### Determination of the biaxial strain in the (100) plane that yields a target mean nearest-neighbour distance in Al4CuIrRu2 (Pmmm)

This study seeks the biaxial strain in the (100) plane that brings the mean nearest-neighbour distance of Al4CuIrRu2 (Pmmm) to 2.5908 Å, within 0.0008 Å, by means of SevenNet-l3i5 calculations with SevenNet. The set of settings at which runs were possible comprises 0, +0.75, +1.5 and +2.25 % and no others.

We begin at +2.25 %, which gives 2.6004 Å. The value obtained so far is too high. Since stretching a crystal usually moves its atoms apart, the next run used +0.75 %, which gave 2.5906 Å. This falls within the tolerance, and the search is accordingly concluded. An interpolation between the calculated points places exactly 2.5908 Å at about +0.781 %.